Which of 11 crystals that contain zirconium has a minimum direct gap of 3.96 eV, within 0.03 eV? The minimum direct gap is calculated for one candidate at a time, with PBEsol in the unnamed code. Known volumes per atom from earlier calculations, listed by candidate:

<table>
<tr><th>candidate</th><th>structure</th><th>volume per atom (Å³)</th></tr>
<tr><td>ZrO2</td><td>Pca2_1</td><td>11.22</td></tr>
<tr><td>Sr3Zr2O7</td><td>I4/mmm</td><td>14.73</td></tr>
<tr><td>SrZrO3</td><td>I4/mcm</td><td>13.70</td></tr>
<tr><td>SrZrO3</td><td>cubic perovskite</td><td>14.09</td></tr>
<tr><td>PbZrO3</td><td>cubic perovskite</td><td>14.20</td></tr>
<tr><td>SrZrO3</td><td>P4mm</td><td>14.17</td></tr>
<tr><td>SrZrO3</td><td>Imma</td><td>13.70</td></tr>
<tr><td>ZrO2</td><td>anatase</td><td>14.19</td></tr>
<tr><td>BaZrO3</td><td>I4/mcm</td><td>14.57</td></tr>
<tr><td>ZrO2</td><td>fluorite</td><td>10.82</td></tr>
<tr><td>ZrO2</td><td>P4_2/nmc</td><td>11.09</td></tr>
</table>

Earlier results for crystals that contain zirconium show a trend. Those with a larger volume per atom mostly have a smaller minimum direct gap. This guides the choice of the next candidate. Starting candidate: Sr3Zr2O7, with 3.34 eV. Too low. So the next pick has a smaller volume per atom. SrZrO3 (Imma), with 13.70 Å³, gives 3.67 eV. That is too low. Next comes a crystal with a smaller volume per atom: ZrO2 (P4_2/nmc), at 11.09 Å³. It gives 4.12 eV. The result is above the target. ZrO2 (Pca2_1) has a larger volume per atom (11.22 Å³) and is tried next. It gives 3.97 eV. This crystal fits. The search is complete after four runs.